Among 11 point defects in crystals that contain boron, the crystal with a maximum gap near the Fermi level of 3.715 eV, within 0.100 eV, was searched for by calculating candidates individually with PBEsol in GPAW.

The table below gives the distance to the site's neighbours of every candidate as known from previous calculations.

| candidate | crystal structure | defect | mean distance to neighbours (Å) |
|---|---|---|---|
| BAs | zinc blende | P-doped, cell of 54 atoms | 1.990 |
| AlBP2 | R3m | Hg-doped, cell of 28 atoms | 2.500 |
| B12AsP | R3m | C-doped, cell of 56 atoms | 1.770 |
| B6As | R-3m | Si-doped, cell of 28 atoms | 1.991 |
| Al3BAs4 | Amm2 | Si-doped, cell of 32 atoms | 2.483 |
| BPO4 | I-4 | As-doped, cell of 30 atoms | 1.707 |
| LuBO3 | R-3c | 25% Zn | 1.823 |
| BP | Imm2 | Sn-doped, −1.2% biaxial strain in the (110) plane, cell of 32 atoms | 2.165 |
| Li3BS3 | Pnma | Si-doped, cell of 28 atoms | 2.133 |
| BN | – | Ge-doped, sheet, cell of 32 atoms | 2.002 |
| HfCdB2O6 | R-3 | Bi-doped, cell of 40 atoms | 2.402 |

In previous work on point defects in crystals that contain boron, crystals with a larger distance to the site's neighbours were found for the most part to have a smaller maximum gap near the Fermi level. This observation informed the order in which candidates were examined.

The search started with As-doped BPO4, yielding 5.379 eV. Since the value was too high, P-doped BAs was calculated next, its distance to the site's neighbours of 1.990 Å being larger. The result was 1.076 eV. Linear estimation from the two most recent results points to a distance to the site's neighbours of about 1.816 Å. Among the remaining crystals, LuBO3 with 25% Zn, with 1.823 Å, is closest and gave 3.709 eV. This crystal thus satisfies the target of 3.715 eV and concludes the search.